### Finding the strain along [0001] under uniaxial stress that gives Al3Ga2InN6 (P3m1) a desired volume per atom

To find out which strain along [0001] under uniaxial stress gives Al3Ga2InN6 (P3m1) a volume per atom of 11.56 Å³, within 0.01 Å³, we carry out a series of PBEsol calculations in VASP 6.6.1. Calculations are available only at the following settings: -3, -2, -1 and 0 %.

We begin at -3 % and obtain 11.37 Å³. The value so far is too low. Since stretching a crystal usually gives it more volume, the next setting to try is -1 %, which gives 11.49 Å³.

Drawing a straight line through the two most recent results, the target lies at roughly +0.2 %. At the nearest setting, 0 %, the result is 11.55 Å³. This is within the tolerance, so the search ends here after three runs.